Finding the pressure that gives Zr2AuBiO6 (P4/mmm) a chosen lattice parameter c

The question here is which pressure brings the lattice parameter c of Zr2AuBiO6 (P4/mmm) to 8.4502 Å within 0.0030 Å. It is answered with SevenNet-0 calculations in SevenNet. The choice is limited to 0, 1.5, 3 and 6 GPa, because runs were possible only at these settings.

The search begins at 6 GPa, and the result there is 8.4222 Å. Up to this point the value was too low. It is known that pressure usually shortens the lattice parameters, so the search moved to 1.5 GPa and obtained 8.4553 Å. The runs at 1.5 GPa and 6 GPa enclose the target, so we continue at 3 GPa in between. This gives 8.4422 Å. Both 1.5 GPa and 3 GPa miss the target of 8.4502 Å, one from above and one from below, and no setting lies between them. The closer one is 1.5 GPa, which gave 8.4553 Å. Drawing a straight line between the two results gives about 2.1 GPa for the target.